We want the mean nearest-neighbour distance of Mg4Zn3O7 (R3m) to be 2.100 Å, within 0.001 Å, and vary the biaxial strain in the (0001) plane to get there. The calculations use rigid-ion Morse in LAMMPS. Only the following settings can be run: -0.5, 0, +0.5 and +1 %.

We start at 0 % and obtain 2.102 Å. Current value: too high. Because stretching a crystal usually moves its atoms apart, the search moves toward -0.5 %. Result: 2.097 Å. The best that the available settings offer is 0 %, with 2.102 Å, and that is still outside the tolerance. The target 2.100 Å lies between the results for the neighbouring settings -0.5 % and 0 %. A straight line through those two results crosses the target at about -0.20 %.